### Setting the lattice parameter c of Si3Ge (Pmm2) by adjusting the pressure

The task is to find the pressure that brings the lattice parameter c of Si3Ge (Pmm2) to 5.4118 Å within 0.0040 Å. I use PBEsol in GPAW for each run. The settings available to me are 0, 1, 2, 3 and 4 GPa, and nothing in between.

The first run, at 1 GPa, gives 5.4664 Å. 3 GPa is the next setting I try, because the value is too high and pressure usually shortens the lattice parameters. It yields 5.4281 Å. A linear estimate from the last two runs puts the target at about 3.9 GPa. I use the nearest setting, 4 GPa, and obtain 5.4102 Å. That is close enough to the target of 5.4118 Å, and I stop.